My aim is a crystal among 10 crystals of four elements with a transverse speed of sound of 3.002 km/s, give or take 0.070 km/s. I run PBE calculations in VASP for one candidate after another.

Here is the mean atomic mass of every candidate, known in advance.

\begin{tabular}{lrr}
\hline
candidate & structure & mean atomic mass (u) \\
\hline
ScGaBi2O6 & R3 & 63 \\
Sr3CaPtO6 & R-3c & 54 \\
Zr2TeSO2 & P2\_1 & 62 \\
MgCd2SeS2 & P3m1 & 65 \\
CsLiWO4 & F-43m & 55 \\
Ga2In3AsP4 & R3m & 68 \\
GaCo4AuS8 & F-43m & 54 \\
HfAl2GeO6 & P4/mmm & 40 \\
MgHgTeSe & R3m & 108 \\
Sr2ScTaO6 & C2/m & 50 \\
\hline
\end{tabular}

I used a trend from earlier results for crystals of four elements. Those with a higher mean atomic mass mostly have a lower transverse speed of sound.

Starting with ScGaBi2O6, I get 2.317 km/s for the transverse speed of sound. The value is too low. So the next pick is Sr2ScTaO6, whose mean atomic mass is lower, at 50 u. It gives 3.540 km/s. From a linear estimate over the last two runs, the mean atomic mass should be about 56 u. The closest remaining candidate is CsLiWO4 at 55 u, which gives 1.735 km/s. Since the result is too low, I moved to Sr3CaPtO6, whose mean atomic mass is lower at 54 u. The result is 3.003 km/s. This crystal meets the target of 3.002 km/s, and I stopped the search here.